The share of Sb replaced by As at which the mean nearest-neighbour distance of InSb (zinc blende) reaches 2.64 Å, within 0.01 Å, is sought by calculations with PBEsol in the unnamed plane-wave code. The available settings are limited to 0, 25, 50, 75 and 100 %.

The initial calculation is performed at 25 % and yields 2.73 Å. The value lies above the target. To establish the direction, a further run is made at 75 %, which gives 2.67 Å. By linear estimate, the target should be reached at about 100 %. The next run is therefore made at 100 %, which gives 2.64 Å. The result is close enough to 2.64 Å, so the search is ended. In total, three runs were made.